## Adjusting the biaxial strain in the (0001) plane to reach a set strain normal to the plane in Hf2TiSe3S3 (P3m1)

At which biaxial strain in the (0001) plane does the strain normal to the plane of Hf2TiSe3S3 (P3m1) come to 0.9 %, within 0.1 %? This was determined from PBE+D3(BJ) calculations performed in VASP. Runs are available at -2.4, -1.2, +1.2 and +2.4 % and at no other settings.

An initial calculation at +2.4 % returned -1.0 %. The current result was too low, and given that a crystal that is stretched in a plane usually gets thinner across it, the appropriate next setting was -1.2 %. This run returned 0.5 %. A straight line through the last two points reaches the target at about -2.2 %. The nearest available setting is -2.4 %, which gave 1.1 %. Although the target of 0.9 % is bracketed by the results for -2.4 % and -1.2 %, two neighbouring settings, neither lies within the tolerance, so the search stops without a match. The closest result is 1.1 %, obtained with -2.4 %. Interpolating linearly, the target would be reached at roughly -2.0 %.